The aim was to find the biaxial strain in its plane that brings the mean nearest-neighbour distance of Bi2Te2Se (single layer) to 3.0374 Å, within 0.0010 Å. The calculations used PBEsol in VASP. Calculations are available only at -0.8, 0, +0.8 and +1.6 %.

A first calculation at +0.8 % yielded 3.0439 Å. So far the result is too high. It is known that stretching a crystal usually moves its atoms apart. The search therefore moves to -0.8 %. There the value is 3.0303 Å.

A linear estimate from the last two runs places the target near +0.04 %. We used the nearest available setting, 0 %, and obtained 3.0370 Å. This lies within the tolerance of the target value. No further runs are needed.

The table below lists all runs described above in the order in which they were performed.

<table>
<tr><th>strain (%)</th><th>mean nearest-neighbour distance (Å)</th></tr>
<tr><td>0.8</td><td>3.0439</td></tr>
<tr><td>-0.8</td><td>3.0303</td></tr>
<tr><td>0</td><td>3.0370</td></tr>
</table>